Here we look for a crystal with a band gap of 1.85 eV, within 0.10 eV, among 8 crystals of space group Amm2. One candidate at a time is calculated with PBEsol using Quantum ESPRESSO. From earlier calculations we already know the formation energy of each candidate. The table lists them.

\begin{tabular}{lr}
\hline
candidate & formation energy (eV/atom) \\
\hline
BaZr3Pb2O9 & -2.829 \\
HfTiSi4 & -0.660 \\
ZnHg2PbTe4 & -0.128 \\
MgZnH3F & -0.745 \\
Ba4HfTi2SnO12 & -3.062 \\
MgZn2CdO4 & -1.607 \\
TaNb2VO10 & -2.584 \\
ZnGeO3 & -1.574 \\
\hline
\end{tabular}

Earlier results for crystals of space group Amm2 show that those with a higher formation energy mostly have a smaller band gap. We can use this to guide the choice.

1. Starting with MgZn2CdO4, the calculation yields 0.67 eV.
2. Because the result is too low, we choose BaZr3Pb2O9, whose formation energy of −2.829 eV/atom is lower. Its result is 3.22 eV.
3. Because the result is too high, we choose TaNb2VO10, whose formation energy of −2.584 eV/atom is higher. Its result is 1.85 eV.

Here we have found the crystal we wanted, after three runs.